Using pressure to adjust the mean nearest-neighbour distance of In2Ge2O7 (Fd-3m)

The question is this. At which pressure does the mean nearest-neighbour distance of In2Ge2O7 (Fd-3m) reach 1.9567 Å, within 0.0009 Å? We answer it with calculations using revPBE+D3(BJ) in CP2K 2026.2. Runs can only be made at 0, 1.5, 3 and 4.5 GPa.

The search begins at 3 GPa, and this run gives 1.9591 Å.

Here the result is too high. Since pressure usually brings the atoms closer together, we can tell where to look rather than guess. The next run uses 4.5 GPa, and it yields 1.9546 Å.

No setting gives a result within the tolerance. The target, 1.9567 Å, lies between the results for the neighbours 3 GPa and 4.5 GPa. The closer of these is 4.5 GPa, at 1.9546 Å. If we interpolate linearly, the target would be reached at about 3.8 GPa.